A crystal of required formation energy, sought among crystals of space group P-43m that contain carbon

This entry seeks a crystal with a formation energy of 0.7270 eV/atom, within 0.0300 eV/atom, among 13 crystals of space group P-43m that contain carbon. Each candidate is calculated in turn with LDA, using the unnamed plane-wave code. Earlier calculations give the mean nearest-neighbour distance of every candidate, as set out in the following table.

| candidate | mean nearest-neighbour distance (Å) |
|---|---|
| Ti3NbC4 | 2.0232 |
| Ti3TaC4 | 2.0230 |
| Nb4GeC3 | 2.1325 |
| Ta4Ge3C | 2.2006 |
| Si4GeC3 | 1.9767 |
| Ti4Ge3C | 2.1509 |
| SiSn3C4 | 2.0035 |
| Ti3SnC4 | 2.0357 |
| Ge3Sn4C | 2.3921 |
| Si3SnC4 | 1.9252 |
| Si4Ge3C | 2.1270 |
| Ta4GeC3 | 2.1280 |
| Ti3SiC4 | 1.9402 |

Within crystals of space group P-43m that contain carbon, earlier work shows that a higher formation energy is mostly found together with a larger mean nearest-neighbour distance, and candidates are chosen accordingly. Starting with Si4GeC3, one obtains 0.1856 eV/atom. The result falls short of the target. The next candidate is therefore Ta4Ge3C, whose mean nearest-neighbour distance is larger at 2.2006 Å, and it yields 0.7282 eV/atom. With the target of 0.7270 eV/atom met within the tolerance, the search ends here, after two runs, with this crystal.